Locating the pressure at which GaSb (zinc blende) reaches a set linear thermal expansion coefficient at 300 K

Question: at which pressure does the linear thermal expansion coefficient at 300 K of GaSb (zinc blende) reach 4.1 ×10⁻⁶/K, within 0.2 ×10⁻⁶/K? We answer it with calculations using PET-OMAD-S in UPET. The available settings are 0, 1, 2, 3 and 4 GPa. There are no runs at any other setting.

We start at 4 GPa. That gives 2.2 ×10⁻⁶/K. We started at one end of the settings and landed too low. So the search continues on the only side left, with 2 GPa, giving 4.2 ×10⁻⁶/K. This lies within the tolerance of the target, and the search is done. Interpolated between the runs, the setting for exactly 4.1 ×10⁻⁶/K is about 2.10 GPa.